# Screening of crystals that contain carbon for a target mean nearest-neighbour distance

Among 13 crystals that contain carbon, which one reaches a mean nearest-neighbour distance of 1.76 Å within 0.03 Å? PBE calculations in VASP test one candidate at a time. For each candidate, the mean atomic mass is already available:

\begin{tabular}{lrr}
\hline
candidate & structure & mean atomic mass (u) \\
\hline
Zr2TiVC4 & Pmmm & 41 \\
CaCO3 & Pnma & 20 \\
NbV2C3 & Immm & 38 \\
ZrHfAl4C5 & R3m & 40 \\
Pt3Si3BC & Amm2 & 87 \\
Li2CO3 & C2/m & 12 \\
Zr3TaGe2C2 & Cmm2 & 78 \\
Li2CS3 & P6\_3/mcm & 20 \\
NbV4C5 & I4/mmm & 36 \\
ZrNb3Si2C6 & P3m1 & 42 \\
Li2BC2 & I4/mmm & 10 \\
Nb8C7N & P-3m1 & 53 \\
TiC & P6\_3/mmc & 30 \\
\hline
\end{tabular}

The search is guided by a trend seen in earlier results for crystals that contain carbon: where the mean atomic mass is higher, the mean nearest-neighbour distance is mostly larger as well.

First comes ZrHfAl4C5. Its mean nearest-neighbour distance is 2.09 Å.

Since the value lies above the target, Li2BC2 is chosen next for its lower mean atomic mass of 10 u. It yields 1.74 Å.

Li2BC2 meets the target with 1.74 Å, after two runs.